The strain along [001] under uniaxial stress at which NaLiAsPN4 (I-4) attains a prescribed transverse strain

The question is at which strain along [001] under uniaxial stress the transverse strain of NaLiAsPN4 (I-4) reaches 0.279 %, within 0.050 %. It is answered by calculations with PET-OMAD-S in UPET. At settings other than -1.5, -0.75, +0.75 and +1.5 %, no runs could be done.

Starting at +0.75 %, one obtains −0.222 %.

The current result is too low, and a crystal that is stretched in one direction usually shrinks across it. This fixes the side on which the next setting is chosen. At −0.75 % the calculation gives 0.270 %.

The deviation from the target is now within the tolerance, and the search is concluded.